Calculations with PBE in VASP 6.6.1 determine the strain along [100] under uniaxial stress at which Si2GeSnO8 (Cmm2) has a band gap of 2.222 eV, to within 0.009 eV. The available settings are limited to -3, -2, -1 and 0 %.

The search begins at 0 %, with a result of 2.098 eV.

The first run used the setting at one end of the range, and its value came out too low. That leaves only the settings on one side, so -2 % is tried next. It gives 2.219 eV.

This is within tolerance. The search ends.